For YAlNi (P-62m), we look for the share of Ni replaced by Pd that brings the lattice parameter a to 7.039 Å, allowing a deviation of 0.010 Å, and we do so by running MACE-MPA-0 calculations in MACE 0.3.16. Here the choice is limited: a run can be performed at 0, 33.3, 66.7 and 100 %, and at no other setting.

We begin at 66.7 %, where the calculation yields 7.202 Å.
We are above the target and need a second point to see which way to go. At 33.3 % the calculation gives 7.142 Å.
That step moved the right way yet fell short, so the next run is at 0 %, further along, and it yields 7.037 Å.
That falls within the tolerance, so no further runs are needed, and the search is complete after three runs.

The table below collects all of the runs just described, listed in the order in which they were carried out.

| share replaced (%) | a (Å) |
|---|---|
| 66.7 | 7.202 |
| 33.3 | 7.142 |
| 0 | 7.037 |